**Determination of the biaxial strain in its plane that sets the minimum direct gap of BN (single layer)**

Target: a minimum direct gap of 4.528 eV for BN (single layer), within 0.010 eV. Variable: biaxial strain in its plane. Method: LDA in CP2K. For this search, runs are limited to 0, +1, +2 and +3 %.

At +2 %, the first calculation yields 4.455 eV. This is below the target. One run does not show which direction raises the value, so a second run is made at +1 %. It gives 4.526 eV. This meets the target of 4.528 eV within the tolerance, and the search is complete after two runs.